The target is a maximum atomic spin moment of 0.812 μB for BaV2PbSe6 (P-6m2), with a tolerance of 0.030 μB. The pressure is varied, and each setting is calculated with PBE in VASP 6.6.1. Only the values 0, 2, 4 and 6 GPa can be sampled in the calculations.

At 0 GPa, the first run gives 1.077 μB.

Run one used the outermost setting, and the value came out too high. The remaining settings are all on one side. The search moved to 4 GPa. This run gave 0.812 μB. This value is close enough to the target. The search is complete after two runs.